For Ag (fcc), we search for the thickness of a film with (001) faces that gives a work function of 4.322 eV within 0.009 eV, calculating each setting with PBEsol in the unnamed code. Keep in mind that calculations are available only at 4.1, 6.2, 8.2 and 10.3 Å, so the answer has to be one of these settings.

We start at 8.2 Å and obtain 4.343 eV. Too high. To learn which direction helps, we make a second run at 4.1 Å and obtain 4.577 eV. The last step went the wrong way, so we try 10.3 Å, on the other side. This gives 4.320 eV. That is within the tolerance, which ends the search after three runs.